## A search over the share of Si replaced by Sn for a wanted density of ZrSi3O8 (Fmm2)

The question here is which share of Si replaced by Sn gives ZrSi3O8 (Fmm2) a density of 2.59 g/cm³, to within 0.03 g/cm³. Calculations with PBE, run in VASP 6.6.1, are used to answer it. We can perform runs at 0, 33.3, 66.7 and 100 %, but at no other settings.

Run 1 is made at 33.3 %. It gives 2.38 g/cm³.

The value lies below the target, and a single point does not tell the direction, so we try 66.7 % next and obtain 2.48 g/cm³.

Since the last step fell short, the search continues in the same direction to 100 %, which gives 2.58 g/cm³.

The deviation from the target is now within the tolerance. The search therefore ends after three runs.